Which of 10 crystals that contain niobium has a mean nearest-neighbour distance of 1.955 Å, to within 0.030 Å? I answer it with PBEsol in VASP 6.6.1, one candidate after another. Each candidate's mean atomic mass, already known beforehand, is in the table below.

| candidate | structure | mean atomic mass (u) |
|---|---|---|
| HfNb4N5 | Immm | 62.0 |
| RbNb2O5 | Cmmm | 43.9 |
| Ta2Nb2CN3 | I4/mmm | 75.2 |
| Li3NbO4 | I-43m | 22.2 |
| NbAlCoPt | Pmmm | 93.5 |
| ZrNbSiC | R3m | 56.1 |
| NbTeO | Cmmm | 78.8 |
| TiNbVN3 | Imm2 | 39.0 |
| Lu2TaNbO8 | P2 | 62.6 |
| NbReW | Cmmm | 154.3 |

Earlier results for crystals that contain niobium show that those with a higher mean atomic mass mostly have a larger mean nearest-neighbour distance, and I use that to guide the choice.

1. I start with ZrNbSiC, which gives 2.342 Å.
2. The value is too high. Next is TiNbVN3, with a lower mean atomic mass of 39.0 u, and it gives 2.077 Å.
3. The linear estimate from the last two results points to a mean atomic mass of about 31.1 u. Li3NbO4 is nearest among those left, with 22.2 u, and comes out at 1.974 Å.

That is within the tolerance, so this is the crystal the search was for.